# Searching crystals of two elements for a wanted minimum direct gap

The aim here is to find, among 11 crystals of two elements, one with a minimum direct gap of 7.598 eV to within 0.200 eV. Each candidate is calculated in turn using HSE06 in VASP 6.6.1. The structures used here come from a prior relaxation with r2SCAN.

Below we list the mean atomic mass, which is already available for all candidates.

```
candidate  structure  mean atomic mass (u)
Si3P4          P-43m                  29.7
Zn3As2      P4_2/nmc                  69.2
MgO        CsCl type                  20.2
Si5Ge          P-3m1                  35.5
SiO2           I-42d                  20.0
AlS             Pnnm                  29.5
NaI        rock salt                  74.9
Si7Sn          I-42m                  39.4
SnS2           Fd-3m                  60.9
SiGe3         P6_3mc                  61.5
PbTe       rock salt                 167.4
```

Looking at earlier results for crystals of two elements, a higher mean atomic mass usually comes with a smaller minimum direct gap. The search makes use of this.

We begin with Zn3As2, whose minimum direct gap comes out as 0.600 eV. With the result below the target, we try SiO2, whose mean atomic mass of 20.0 u is lower. Its result is 7.709 eV. This is the crystal we were looking for, so the search stops here.